Screening crystals of two elements by c-axis phonon-limited resistivity at 300 K

We search 16 crystals of two elements for a c-axis phonon-limited resistivity at 300 K of 37.22 μΩ cm, within 1.00 μΩ cm. Candidates are calculated one by one with PBEsol in the unnamed plane-wave code. From earlier calculations, the candidates have these Drude plasma energies:

| candidate | Drude plasma energy (eV) |
|---|---|
| W2Mo3 (I4/mmm) | 8.04 |
| WB2 (R-3m) | 6.74 |
| TaSi2 (I4/mmm) | 5.67 |
| WGe2 (I4/mmm) | 3.38 |
| CuPt3 (P-6m2) | 7.42 |
| CaCu5 (P6/mmm) | 6.58 |
| Ta3Pd2 (I4/mmm) | 5.12 |
| TiIr3 (I4/mmm) | 5.12 |
| AgAu (P4/mmm) | 8.37 |
| WGe (WC type) | 3.60 |
| LuB2 (P6/mmm) | 5.91 |
| TaNb (P4/mmm) | 7.94 |
| BaSi2 (CdI2 type) | 4.08 |
| Al2Mo (P4/mmm) | 3.86 |
| Rh5Mo (P-62m) | 5.30 |
| Ru5Mo (P-6m2) | 7.24 |

Earlier results on crystals of two elements show Drude plasma energy and c-axis phonon-limited resistivity at 300 K moving in opposite directions in most cases. So a higher Drude plasma energy points to a lower c-axis phonon-limited resistivity at 300 K.

We start with BaSi2, which gives 41.22 μΩ cm. Since the value is too high, the next candidate has a higher Drude plasma energy. That is Ta3Pd2, with 5.12 eV. Its result is 37.04 μΩ cm. The target was 37.22 μΩ cm, and this crystal meets it. We stop after two runs.